Finding the biaxial strain in the (001) plane at which TaIrTe4 (Pmn2_1) has the desired in-plane stress

The task is to find the biaxial strain in the (001) plane that gives TaIrTe4 (Pmn2_1) an in-plane stress of −3.103 GPa within 0.300 GPa. Each run is a PBE+D3(BJ) calculation in VASP 6.6.1. Calculations can only be done at -2, -1, +1 and +2 %.

At −1 %, the first calculation gives −1.533 GPa. So far the value is too high. The next setting follows from the fact that more stretching needs more tensile stress, which points to −2 %. Its result is −3.009 GPa. With this result inside the tolerance, the search is complete after two runs.